Among 11 crystals that contain hafnium, the one with a volume per atom of 17.984 Å³, within 0.200 Å³, is sought. The volume per atom is calculated for one candidate at a time, with r2SCAN in GPAW. The mean atomic mass is already known for each candidate. It is listed below.

<table>
<tr><th>candidate</th><th>structure</th><th>mean atomic mass (u)</th></tr>
<tr><td>Hf3As4</td><td>C2/m</td><td>119</td></tr>
<tr><td>Hf5SiN8</td><td>F-43m</td><td>74</td></tr>
<tr><td>Hf2TaC</td><td>Imm2</td><td>137</td></tr>
<tr><td>ZrHf2C3</td><td>P2/m</td><td>81</td></tr>
<tr><td>HfMo2</td><td>cubic Laves</td><td>123</td></tr>
<tr><td>Ba4Zr2HfTiO12</td><td>I4mm</td><td>58</td></tr>
<tr><td>Hf2GeC</td><td>Imm2</td><td>110</td></tr>
<tr><td>Zr3HfC2N2</td><td>Cmmm</td><td>63</td></tr>
<tr><td>BaZrHfPbO6</td><td>I-4</td><td>71</td></tr>
<tr><td>SrHf2PbO6</td><td>P4/mmm</td><td>75</td></tr>
<tr><td>Hf2VC3</td><td>P2_1/m</td><td>74</td></tr>
</table>

The choice is guided by earlier results for crystals that contain hafnium. In these, a higher mean atomic mass mostly went with a larger volume per atom.

1. First, Zr3HfC2N2 is calculated. The result is 12.411 Å³.
2. The result is too low. A higher mean atomic mass is therefore sought. Hf2GeC is chosen (110 u), and it gives 15.348 Å³.
3. This is too low. So a crystal with a higher mean atomic mass is taken next: HfMo2, with 123 u. It gives 17.963 Å³.

With this crystal, the search is complete after three runs.